Finding the pressure at which Sr3HfTi2O9 (P4/mmm) reaches a target volume per atom

To find the pressure that gives Sr3HfTi2O9 (P4/mmm) a volume per atom of 12.35 Å³ (within 0.02 Å³), I ran a series of PBEsol calculations in VASP. The set of settings is fixed at 0, 2.5, 5 and 7.5 GPa, and runs outside that set are not possible.

At 0 GPa the result is 12.51 Å³.

Here it helps to recall that pressure lowers the volume per atom. The value is currently too high, so the next run uses 2.5 GPa and gives 12.35 Å³. That falls within the tolerance around the target, which ends the search.